## Choosing the biaxial strain in the (100) plane that gives Fe2Co3Pt (Cmmm) its target volume per atom

The volume per atom of Fe2Co3Pt (Cmmm) is to be brought to 11.645 Å³, within 0.020 Å³, by choosing the biaxial strain in the (100) plane. Each run is an EAM calculation in LAMMPS. The available settings are -1.6, -0.8, 0, +0.8 and +1.6 %. Runs cannot be performed anywhere else.

We start at 0 % and obtain 11.434 Å³. The value so far is too low. Since stretching a crystal usually gives it more volume, the next setting to try is +1.6 %, which gives 11.650 Å³.

This is within the tolerance of the target, so the search ends here. By interpolation, the setting for exactly 11.645 Å³ is about +1.563 %.